The question is what biaxial strain in the (10-10) plane brings the mean nearest-neighbour distance of GeSn2C (R3m) to 2.301 Å, give or take 0.001 Å. It is settled by LDA calculations in SIESTA 5.4.2. The available settings are -1.5, -1, -0.5 and 0 %, and no others.

A first run is made at −1 %. It gives 2.306 Å. The value so far is too high. Since stretching a crystal usually moves its atoms apart, the next setting is −1.5 %, on the side this points to. It gives 2.301 Å. The result is within the tolerance. The search is complete after two runs.